At which biaxial strain in the (0001) plane does the mean nearest-neighbour distance of ZrHf4C5 (R-3m) reach 2.317 Å, within 0.002 Å? We answer this with PBE calculations in VASP 6.6.1. Our setup supports runs at -2, -1, 0, +1 and +2 % only.

A first run at +1 % returns 2.338 Å. The value so far is too high. Since stretching a crystal usually moves its atoms apart, the search moves to 0 %, which gives 2.327 Å. From a linear estimate on the last two points, the target lies at about -0.9 %. The run at the nearest setting, -1 %, gives 2.316 Å. That is within the tolerance, which ends the search after three runs.